**The strain along [100] under uniaxial stress at which GaAl3N4 (Pm) reaches a target volume per atom**

The aim is to find the strain along [100] under uniaxial stress that gives GaAl3N4 (Pm) a volume per atom of 10.723 Å³, to within 0.010 Å³. We run calculations with PBEsol in VASP to find it. The runs are limited to 0, +1.2, +2.4 and +3.6 %.

We start at +3.6 %. The result is 10.881 Å³. It is known that stretching a crystal usually gives it more volume. The current value is too high, so the next setting was +1.2 %. This run gave 10.752 Å³. The last step went the right way, but not far enough. So we go further, to 0 %. This gives 10.688 Å³. The settings 0 % and +1.2 % are neighbours. The target of 10.723 Å³ lies between their results. Neither result is within the tolerance. The closest one is +1.2 %, with 10.752 Å³. A straight line between the two results reaches the target at about +0.7 %.